## Finding the share of In replaced by Al at which In2AsP (P-4m2) reaches a chosen density

The aim here is to find the share of In replaced by Al at which the density of In2AsP (P-4m2) reaches 3.811 g/cm³, within 0.100 g/cm³. This is done with calculations using PET-OMAD-S+D3(BJ) in UPET 0.3.1. It should be kept in mind that runs are possible only at 0, 25, 50, 75 and 100 %.

Starting at 50 %, the calculated value is 4.411 g/cm³.

So far the value is too high, and one run cannot tell which way to go. The second run, at 0 %, gives 5.359 g/cm³.

From the last two runs, a straight line would reach the target near 82 %. Since the nearest available setting is 75 %, the next run uses it and gives 3.821 g/cm³.

This result is close enough to the target of 3.811 g/cm³, and the search stops after three runs.

The following table gathers every run from this section, listed in the order they were made.

| share replaced (%) | density (g/cm³) |
|---|---|
| 50 | 4.411 |
| 0 | 5.359 |
| 75 | 3.821 |